This memo describes a search among 10 crystals that contain zirconium for one with an effective hole mass of 1.996 mₑ, within 0.050 mₑ. Candidates are calculated one by one with mBJ in VASP. All crystal structures had been relaxed with r2SCAN before the present calculations were made.

Values of the minimum direct gap from earlier calculations are available for all candidates and are tabulated below.

| candidate | minimum direct gap (eV) |
|---|---|
| CaZr2PbO6 (Pmm2) | 4.4 |
| KScZr2O6 (Amm2) | 4.8 |
| BaZrAl2O6 (P2_1/c) | 5.3 |
| ZrSnPb2O6 (P4mm) | 3.6 |
| ZrSnPb2O6 (Pmm2) | 3.8 |
| ZrSn2Pb3O9 (Pmm2) | 3.1 |
| ZrZnCu2Se3S (P1) | 1.4 |
| CaZrIn2O6 (R32) | 4.3 |
| ZrSnPb2O6 (Pm) | 3.6 |
| Zr2HfTiO8 (I-42m) | 4.5 |

Earlier results for crystals that contain zirconium show that those with a larger minimum direct gap mostly have a larger effective hole mass. This guides the choice of the next candidate.

Starting with ZrSn2Pb3O9, the calculation yields an effective hole mass of 0.882 mₑ. To raise the result, the next crystal has a larger minimum direct gap: KScZr2O6, at 4.8 eV. Its calculation gives 2.165 mₑ. Drawing a straight line through the two most recent results gives a minimum direct gap of roughly 4.6 eV. Among those left, Zr2HfTiO8 (4.5 eV) is nearest and yields 1.944 mₑ. After three runs, no untried candidate lies within the expected range of minimum direct gap, which runs from 4.5 eV to 4.8 eV. The nearest value recorded was 1.944 mₑ, for Zr2HfTiO8. The search therefore ends here without a result.